Calculations with LDA in VASP 6.6.1 were used to find the biaxial strain in the (0001) plane that brought the minimum direct gap of SnS2 (CdI2 type) to 1.40 eV, within 0.03 eV. The runs were limited to -0.75, 0, +0.75 and +1.5 %. No other settings were possible.

First run at 0 %: 1.62 eV. Since the value was too high and one run gave no direction, the next run was placed at +1.5 %. Result: 1.20 eV.

Fitting a straight line to the last two runs gave about +0.79 %. The closest setting on hand, +0.75 %, was run next and gave 1.41 eV. This result was close enough to the target of 1.40 eV, within the tolerance, and the search was finished.